# Solution: choosing the biaxial strain in the (001) plane that gives BaCdAs2O7 (P-1) its wanted mean nearest-neighbour distance

Problem: at which biaxial strain in the (001) plane does the mean nearest-neighbour distance of BaCdAs2O7 (P-1) reach 1.847 Å, within 0.001 Å? Calculations with PBEsol in VASP answer this. Results can be obtained for -1.5, 0, +1.5 and +3 %, and for no other settings.

At +3 %, the first run gives 1.853 Å. The value so far is too high. Since stretching a crystal usually moves its atoms apart, the next setting is 0 %, which gives 1.840 Å. From the last two runs, a linear estimate gives about +1.6 %. Of the settings available, +1.5 % is nearest: 1.847 Å. Since this lies within the tolerance of the target value, no further runs are needed.